### Selecting from crystals that contain scandium by formation energy

Problem: find one of 10 crystals that contain scandium with a formation energy of -1.922 eV/atom, allowing 0.100 eV/atom. Calculations use LDA in CP2K 2026.2, one candidate at a time.

Earlier calculations give the following values of mean nearest-neighbour distance for the candidates.

```
candidate   structure  mean nearest-neighbour distance (Å)
ScBi2SbTe6        R3m                                 2.99
MgSc        CsCl type                                 3.06
Sc2GaInO6          R3                                 2.01
YSc7N8         P4/mmm                                 2.20
MgScGaO4          R3m                                 1.96
Y2ScInN4         P2/m                                 2.31
Sc4InN5          R-3m                                 2.22
Sc4As3P         Pm-3m                                 2.66
ScGaTe2H2        Pmm2                                 2.20
YScN2           P-4m2                                 2.13
```

The choice is guided by a trend seen in earlier results for crystals that contain scandium: a larger mean nearest-neighbour distance mostly comes with a higher formation energy.

Start with Sc2GaInO6. The result is -2.904 eV/atom.

The result is below target, so a larger mean nearest-neighbour distance is called for. Y2ScInN4 has 2.31 Å and comes out at -1.650 eV/atom.

A linear estimate based on the last two runs points to a mean nearest-neighbour distance of about 2.24 Å. Sc4InN5, at 2.22 Å, is the nearest remaining choice and gives -1.911 eV/atom.

Since this agrees with the target -1.922 eV/atom, the crystal sought has been found.